The search seeks, among 14 crystals that contain boron, one with a formation energy of -3.26 eV/atom to within 0.10 eV/atom, calculating each candidate in turn with MACE-MPA-0 in MACE. The mean nearest-neighbour distance of each candidate, known from earlier calculations, is listed below.

```
candidate,structure,mean nearest-neighbour distance (Å)
GaB5P6,Cm,1.99
AlIn6BN8,P-42m,1.92
VSi2B,R3m,2.19
VReB4,P-6m2,1.91
LaBO3,P2_1/m,1.59
VAlB4,Pmmm,1.92
TiMn2B6,R-3m,1.90
NdAl2BO6,R32,1.71
KBH4,F-43m,1.50
FeNiB2,P2/c,1.94
Ca4B3SbO10,Cm,1.67
AlGa4BN6,P3m1,1.85
Ti3AlB,Pm-3m,2.29
Ga4B2SbAsP4,C222,2.24
```

The choice is guided by earlier results for crystals that contain boron, in which the formation energy is mostly higher where the mean nearest-neighbour distance is larger.

For Ca4B3SbO10, the first candidate, the formation energy comes out as -2.80 eV/atom.

To lower the result, LaBO3, with a smaller mean nearest-neighbour distance of 1.59 Å, is calculated next: -3.27 eV/atom.

The search ends here, as this crystal fulfils the requirement.